We look for a crystal with a band gap of 1.000 eV, allowing 0.100 eV. There are 13 candidates, all crystals that contain silver. The calculations use r2SCAN+D3(BJ)-ATM in the unnamed plane-wave code, one candidate at a time. The table below gives the mean nearest-neighbour distance for each candidate. The values come from earlier calculations.

\begin{tabular}{lrr}
\hline
candidate & structure & mean nearest-neighbour distance (Å) \\
\hline
AlAgS2 & I-42d & 2.33 \\
LiAg3O2 & R-3m & 1.91 \\
ZrZnAgC2 & I-4m2 & 2.11 \\
SrAgO2 & P4/mmm & 2.24 \\
AgGaS2 & I-42d & 2.35 \\
InAg3 & Cu3Au type & 2.95 \\
BaAg2GeSe4 & I222 & 2.55 \\
LaAgSeO & P3m1 & 2.46 \\
Ca3Ag3AsP2 & P-62m & 2.76 \\
ZnCuAgSnS4 & I-4 & 2.34 \\
AgPN2 & I-42d & 1.83 \\
Ag2AsPN4 & I-4 & 1.84 \\
Cu2AgSn & P-6m2 & 2.53 \\
\hline
\end{tabular}

The rule for crystals that contain silver is simple. A larger mean nearest-neighbour distance mostly comes with a smaller band gap. So mean nearest-neighbour distance guides the search.

The first candidate is AlAgS2. Its band gap comes out as 2.550 eV.

That is too high. So a crystal with a larger mean nearest-neighbour distance is next: InAg3, with 2.95 Å. It gives 0.000 eV.

The last two results give a straight line. The target lies at a mean nearest-neighbour distance of about 2.71 Å. Of the candidates left, Ca3Ag3AsP2 is closest (2.76 Å). It gives 0.000 eV.

This is too low, so we need a smaller mean nearest-neighbour distance. AgGaS2 has 2.35 Å. Its result is 1.607 eV.

A linear estimate from the last two results gives a mean nearest-neighbour distance of about 2.50 Å. The closest remaining candidate is Cu2AgSn (2.53 Å). Its result is 0.000 eV.

From the last two results, a straight line points to a mean nearest-neighbour distance near 2.42 Å. LaAgSeO is nearest among the rest, at 2.46 Å. It gives 0.298 eV.

Step back over the results. The rule and the values so far bound the mean nearest-neighbour distance from 2.35 Å to 2.46 Å. No untried candidate fits inside these bounds. Best value reached: 1.607 eV, for AgGaS2. Runs made in total: six runs.